**Finding a crystal with a chosen effective electron mass among crystals that contain aluminium**

There are 10 crystals that contain aluminium to choose from. The target is an effective electron mass of 0.386 mₑ, with a tolerance of 0.020 mₑ. The candidates are calculated one after another with PBE in CP2K. These calculations start from structures that had already been relaxed with PBEsol.

The table below lists the minimum direct gap of each candidate. These values come from earlier calculations.

```
candidate	structure	minimum direct gap (eV)
Ca2TaAlO6	P4/mmm	2.409
Al4In3As4P3	R3m	0.862
YAlGa2N4	Pm	1.885
Sc2AlBiO6	R3	2.972
Ga3AlAs4	Cm	0.676
Al5C3N	P6_3mc	1.607
AlGaIn2O6	R-3	2.025
BaHfAl2O6	P4/mmm	2.580
Al2AsP	F-43m	1.463
YAl3Ga2N6	Cm	2.734
```

Among crystals that contain aluminium, a larger minimum direct gap mostly goes with a larger effective electron mass. This is known from earlier results. It helps us choose the next candidate.

First, AlGaIn2O6 is calculated. The result is 0.232 mₑ.

This is too low. The next choice is YAl3Ga2N6, which has a larger minimum direct gap of 2.734 eV. Its result is 0.257 mₑ.

The result falls short of the target. The next crystal needs a larger minimum direct gap. Sc2AlBiO6 fits this with 2.972 eV. Its result is 0.789 mₑ.

After three runs, no matching crystal was found. The search rule and the earlier results set the expected minimum direct gap between 2.734 eV and 2.972 eV. However, no untried candidate has a minimum direct gap in this interval. The nearest result belongs to YAl3Ga2N6, with a value of 0.257 mₑ.